## Setting the shear modulus of SiGe (zinc blende) by way of the share of Si replaced by Sn

The question is at what share of Si replaced by Sn the shear modulus of SiGe (zinc blende) equals 46.10 GPa, give or take 1.00 GPa. Each run is a PBE calculation in the unnamed plane-wave code. The choice is limited to 0, 25, 50, 75 and 100 %. Settings in between can't be run.

A first run at 100 % comes out at 28.56 GPa.

Too low on the first run, at the edge of the range. Only one direction is left to search. With 75 %, the result is 33.16 GPa.

Going by a straight line through the last two results, the target should be near 5 %. At 0 %, the nearest setting, we get 56.01 GPa.

Drawing a straight line through the last two results gives roughly 33 %. The nearest setting we can use is 25 %, and it gives 46.61 GPa.

This meets the target, and we stop.

Below is a summary of the runs, in the sequence they were carried out.

```
share replaced (%),shear modulus (GPa)
100,28.56
75,33.16
0,56.01
25,46.61
```